At what biaxial strain in the (110) plane does the in-plane stress of GaAlAs2 (P-4m2) come to 2.665 GPa, within 0.300 GPa? This is settled by calculations with the unnamed code using r2SCAN. In practice this question can only be addressed at -3, -1.5, +1.5 and +3 %, since these are the only settings at which runs are possible.

At +3 %, the initial calculation yields 3.308 GPa.

The result so far was too high, and since more stretching needs more tensile stress, the next run used +1.5 %, which gave 1.741 GPa. Although the neighbouring settings +1.5 % and +3 % bracket the target of 2.665 GPa, neither result lies within the tolerance, so no setting meets the requirement. Of the two, +3 % comes closest with 3.308 GPa, and linear interpolation places the target at about +2.4 %.